Using SevenNet-0 in SevenNet, calculate the maximum zone-centre phonon frequency without LO shift of 10 crystals of space group Pm one by one until one comes to 348.5 cm⁻¹ within 20.0 cm⁻¹.

Previously calculated mean nearest-neighbour distance per candidate:

\begin{tabular}{lr}
\hline
candidate & mean nearest-neighbour distance (Å) \\
\hline
Ti2PdRuGe4 & 2.580 \\
ZrSi2GeO8 & 1.849 \\
NiPtSiGe & 2.393 \\
Co3Ni3Pt2 & 2.499 \\
CoNi2PtSi4 & 2.320 \\
La2LuAlO6 & 2.033 \\
Pd2Pt2Si3Ge & 2.465 \\
AlInBiAs & 2.617 \\
NiPtGe & 2.412 \\
Ni2PdIrGe4 & 2.412 \\
\hline
\end{tabular}

Within crystals of space group Pm, earlier results suggest that a larger mean nearest-neighbour distance mostly means a lower maximum zone-centre phonon frequency without LO shift. Candidates picked with that in mind.

The first crystal calculated is Co3Ni3Pt2, giving 279.7 cm⁻¹. The value is too low, so the next pick has a smaller mean nearest-neighbour distance. NiPtGe, with 2.412 Å, gives 273.5 cm⁻¹. The result for NiPtGe runs counter to the rule and away from the target, which shows the mean nearest-neighbour distance is not all that matters. The search goes on. Result below target. Next candidate CoNi2PtSi4, whose mean nearest-neighbour distance of 2.320 Å is smaller. It gives 388.7 cm⁻¹. From a linear estimate the target should lie at a mean nearest-neighbour distance of about 2.352 Å. The nearest candidate still untried is NiPtSiGe, at 2.393 Å, which gives 348.6 cm⁻¹. This is the crystal sought (target 348.5 cm⁻¹). Search stopped after four runs.